The question is which of 11 crystals with the hcp structure has a maximum zone-centre phonon frequency without LO shift of 298 cm⁻¹, within 8 cm⁻¹. The maximum zone-centre phonon frequency without LO shift is calculated with r2SCAN in VASP 6.6.1, one candidate at a time. Earlier calculations give the volume per atom of each candidate, listed in the table below.

```
candidate  volume per atom (Å³)
Pd                       15.050
Pb                       30.928
Os                       14.045
Tm                       32.934
Ir                       14.353
Ni                       10.538
Rh                       13.811
Be                        7.922
Y                        33.471
Mn                       10.420
Lu                       29.109
```

Among crystals with the hcp structure, a larger volume per atom mostly goes with a lower maximum zone-centre phonon frequency without LO shift, according to earlier results. The search uses this trend to pick the next candidate.

Ir comes first and gives 199 cm⁻¹. The value is too low, which points to a smaller volume per atom. The next candidate, Be at 7.922 Å³, gives 722 cm⁻¹. A straight line through the last two results puts the target at a volume per atom of about 13.136 Å³. Of the remaining candidates, Rh comes nearest with 13.811 Å³ and gives 245 cm⁻¹. Since the result falls short of the target, the next choice is Ni, whose volume per atom of 10.538 Å³ is smaller. It yields 293 cm⁻¹. This crystal is the one sought, which ends the search after four runs.